## A target band gap among crystals of space group Pm

Here we search among 14 crystals of space group Pm for one with a band gap of 2.962 eV, within 0.100 eV. Each candidate is calculated in turn with PBE0 in VASP 6.6.1. The crystal structures had been relaxed with r2SCAN before these calculations.

The mean atomic mass of each candidate is already known and is listed below.

```
candidate,mean atomic mass (u)
Zn3Cd3Te4S2,92.32
Hf2SiPbO8,60.02
Al3GaSb3P,68.37
Mg2BeCd2HgSe6,79.74
Hf2TiSiO8,46.74
Ag6AsPS8,63.10
Al2GaInP4,45.30
AlIn5SbAs5,91.45
Mg3ZnCd2O6,38.26
Cd3HgSe4,106.71
Mg3Zn2CdO6,34.34
ZnCd3SeS3,72.22
ScAlGa2N4,33.43
Al3GaAs3P,50.80
```

For crystals of space group Pm, earlier results suggest that the band gap is mostly smaller where the mean atomic mass is higher. We let this guide the search. Mg2BeCd2HgSe6 goes first, with a band gap of 2.747 eV. The value is too low. ZnCd3SeS3 has a lower mean atomic mass, namely 72.22 u, so it comes next, giving 2.946 eV. The value agrees with the target within the tolerance, and the search is complete after two runs.